# Tuning the mean nearest-neighbour distance of Pt2SiGe (Pmc2_1) by biaxial strain in the (001) plane

We want the biaxial strain in the (001) plane at which Pt2SiGe (Pmc2_1) has a mean nearest-neighbour distance of 2.4464 Å, with a tolerance of 0.0007 Å. Each run is a MACE-MPA-0 calculation in MACE. For this question, the set of allowed settings is fixed: -3, -1.5, 0, +1.5 and +3 %.

We start at +3 %. The result is 2.4538 Å. At this point the result is too high. It is known that stretching a crystal usually moves its atoms apart. Applying this, the next setting is 0 %, and the run gives 2.4461 Å. This lies within the tolerance around the target, and the search is complete after two runs. An interpolation between the runs places exactly 2.4464 Å at about +0.12 %.